Among 10 films with (010) faces that contain nitrogen, I searched for one whose ionisation energy is 5.84 eV to within 0.07 eV. Each candidate was calculated separately with HSE06@PBE in GPAW 26.7.0. I took the structures from an earlier relaxation at the r2SCAN level. I start from the band gap of the candidates, which earlier calculations have already determined. The values are listed below.

```
candidate	crystal structure	film	band gap (eV)
Na3PN2O6(010)	Imm2	10.5 Å	4.2
KSeCN(010)	Pbcm	13.4 Å	4.6
NaNO2(010)	Imm2	8.1 Å	3.7
AlBN2(010)	Cm	6.7 Å	3.3
GeSnN2(010)	Ima2	3.8 Å	1.8
AlGa3P2N2(010)	Cm	8.8 Å	2.3
GaAlN2(010)	Cm	6.3 Å	3.6
AlB3P2N2(010)	Cm	4.6 Å	1.3
Si2N2O(010)	Cmc2_1	11.1 Å	4.6
AlB2N3(010)	Cc	4.0 Å	3.9
```

Earlier results for films with (010) faces that contain nitrogen link the two properties: a larger band gap mostly means a higher ionisation energy. I pick the candidate accordingly.

My first calculation was for NaNO2(010). It gave 7.51 eV. The result is above the target. Next came AlB3P2N2(010), with a smaller band gap of 1.3 eV, which gave 5.85 eV. With this result inside the tolerance, I have found the crystal, after two runs.